For Mg2ScSe3F (P-6m2) I look for the biaxial strain in the (0001) plane that brings the density to 4.28 g/cm³, give or take 0.01 g/cm³, using CHGNet 0.3.0 in the chgnet package. I can only run the calculations at -1.5, 0, +1.5 and +3 %.

Run 1, at 0 %, gives 4.36 g/cm³.

The last result is too high, and stretching a crystal usually lowers its density. I therefore chose +3 % as the next setting. Result: 4.28 g/cm³. The result matches the target of 4.28 g/cm³ closely enough, so I end the search.